**How the volume per atom of TiMnPb2O6 (P4/mmm) depends on biaxial strain in the (001) plane**

For TiMnPb2O6 (P4/mmm), I searched for the biaxial strain in the (001) plane that gives a volume per atom of 12.07 Å³, within 0.03 Å³. The runs used MACE-MPA-0 in MACE. Any run would have to use one of -2, -1, 0, +1 and +2 %.

Starting at 0 %, I got 12.34 Å³. The current value is too high. The relevant fact here is that stretching a crystal usually gives it more volume. Following it, the next setting is -1 %. That run gives 12.20 Å³.

A straight line through the last two runs reaches the target at about -1.9 %. The nearest available setting is -2 %, which gives 12.06 Å³. That is within the tolerance, so the search stops here.